In this exercise, the number of layers is varied until the band gap of CdCl2 (R-3m) equals 4.46 eV within 0.02 eV. The values are calculated with r2SCAN using VASP. Before these calculations, the structures were relaxed with a different method, r2SCAN+D3(BJ). Calculations are available only at the following settings: 1, 2, 3 and 5 layers.

The calculation at 3 layers, our starting point, gives 4.36 eV. The result lies below the target. To learn in which direction to move, we make a second run at 1 layer and obtain 4.68 eV. The results at 1 layer and 3 layers lie on either side of the target, so we choose 2 layers, which lies between them. This gives 4.46 eV. The result is within the tolerance, so the target of 4.46 eV is met and no further runs are needed.

We now collect the runs described above in a single table, keeping the order in which they were made.

```
layers	band gap (eV)
3	4.36
1	4.68
2	4.46
```